# Finding the share of Bi replaced by Ga that gives AlBi3O6 (R3) the wanted density

For AlBi3O6 (R3), which share of Bi replaced by Ga gives a density of 8.449 g/cm³ within 0.030 g/cm³? Calculations with PBE in VASP answer this. We can run at 0, 33.3, 83.3 and 100 % and at no other setting.

The first run is at 100 %. It gives 5.659 g/cm³.

Run one was made at an extreme setting and came out too low. That leaves settings on one side only. 33.3 % is next, with a result of 8.433 g/cm³. This is within the tolerance. The search ends after two runs.